The question addressed is which of 9 crystals of space group Imm2 that contain molybdenum has a volume per atom of 14.3 Å³, within 0.2 Å³. The volume per atom is calculated one candidate at a time with r2SCAN in GPAW.

Each candidate is listed below with its mean atomic mass, which was known beforehand.

| candidate | mean atomic mass (u) |
|---|---|
| TiMoN2 | 43.0 |
| Ti2WMoCN | 66.9 |
| TiNbMo2 | 83.2 |
| NbWMoSi6 | 60.1 |
| Ti2Mo2CN | 52.3 |
| Ta2Mo2Si7Ge | 68.6 |
| Ti3MoN2 | 44.6 |
| ZrHfW2Mo2 | 138.2 |
| Pd3Rh5Mo | 103.3 |

In choosing candidates, use is made of earlier results for crystals of space group Imm2 that contain molybdenum, in which a larger volume per atom was mostly found where the mean atomic mass was higher.

1. A first calculation was made for Ti2Mo2CN, giving 12.6 Å³.
2. To bring the result up, a candidate with a higher mean atomic mass is needed. The next calculation is for Ta2Mo2Si7Ge, with a mean atomic mass of 68.6 u, and gives 14.2 Å³.

The result matches the target, 14.3 Å³, and this crystal is accepted. The search is completed after two runs.